Here the aim is to adjust the biaxial strain in the (001) plane until the mean nearest-neighbour distance of InHF2 (P4/mmm) comes within 0.001 Å of 1.962 Å. Each run is a calculation with PBEsol in ABINIT 10.8.3. In the present case, a calculation can be run at -2.4, -1.6, -0.8 and 0 % only.

To begin with, we try -0.8 %, and the result is 1.966 Å.

The current value is too high. From physics we expect the following: stretching a crystal usually moves its atoms apart. Following this, we continue with -1.6 % and obtain 1.959 Å.

The search ends without a setting that meets the tolerance. The target of 1.962 Å lies between the results for -1.6 % and -0.8 %, which are neighbouring settings, but neither result is close enough. The closer of the two is -1.6 %, with 1.959 Å. A straight line between the two results reaches the target at about -1.26 %.